This search examines 15 crystals that contain tin for a volume per atom of 19.84 Å³, with a tolerance of 0.40 Å³. Each candidate is calculated individually with PBE, using VASP 6.6.1.

For all candidates, the mean atomic mass is available in advance, as shown below.

```
candidate,structure,mean atomic mass (u)
Ti4Fe4Ge5Sn2,Fmm2,68
SnSe2,Fd-3m,92
Pt2MoSnS8,C2/m,72
HfSn5C6,P31m,70
ZrHf2SnSe8,P1,100
Nd2Mn3Ge3Sn2,Ibam,91
PrIn3NiSn,Cmcm,110
CdW2SnO8,P2,61
Si3Ge4Sn,Pmm2,62
Ni3Sn,Pmmn,74
V4Co4SiSn3,P-43m,69
NiSnPb,I4_1/acd,128
Ti3SnS8,P-4m2,43
Ca2TiSnO6,Pmm2,34
Tb2Ni6PtSn4,R-3m,103
```

The choice of candidates is guided by earlier results for crystals that contain tin, in which a higher mean atomic mass mostly accompanies a larger volume per atom.

The first candidate is Si3Ge4Sn, with a calculated volume per atom of 23.65 Å³. This is too high, so a crystal with a lower mean atomic mass is taken next. The choice is Ti3SnS8, with a mean atomic mass of 43 u, and it gives 19.49 Å³. This crystal therefore meets the target of 19.84 Å³, and the search concludes after two runs.